Which of the crystals of two elements has the minimum direct gap we need

The question was which of 9 crystals of two elements has a minimum direct gap of 9.81 eV, to within 0.20 eV. I calculated the minimum direct gap for one candidate at a time with PBEsol0 in VASP. Bear in mind that the structures were relaxed with a different method, PBEsol, before these runs. The mean atomic mass of every candidate is already known and is listed below.

```
candidate  structure  mean atomic mass (u)
Ge3P4           P31c                  48.8
K3Sb        P6_3/mmc                  59.8
Y2O3           P-3m1                  45.2
TiO2        P4_2/mnm                  26.6
CaF2            Pnnm                  26.0
InP         wurtzite                  72.9
SnO2            Pbcn                  50.2
Ge3As4          P31c                  73.9
Ge3N4         P6_3/m                  39.1
```

I chose candidates with one trend in mind: in earlier results for crystals of two elements, those with a higher mean atomic mass tend to have a smaller minimum direct gap.

TiO2 was calculated first and gave a minimum direct gap of 4.03 eV. With the result too low, I turned to CaF2, which has a lower mean atomic mass (26.0 u), and obtained 9.70 eV. So this is the crystal in question, and the search ended after two runs.